The pressure is sought at which the mean nearest-neighbour distance of CdCN2 (R-3m) comes to 1.47 Å, within 0.01 Å. The mean nearest-neighbour distance is calculated with PET-MAD-S 1.6 in UPET. Restriction: the setting is limited to 0, 5, 10 and 20 GPa.

First result, at 0 GPa, is 1.51 Å. It is known that pressure usually brings the atoms closer together. With the value too high, the search moves to 10 GPa, which gives 1.49 Å. Estimate (straight line, last two runs): 20.0 GPa. Available setting closest to it: 20 GPa, with 1.47 Å. That meets the target of 1.47 Å within the tolerance, so no further run is needed.

All runs described above are listed below in the order in which they were made.

```
pressure (GPa)	mean nearest-neighbour distance (Å)
0	1.51
10	1.49
20	1.47
```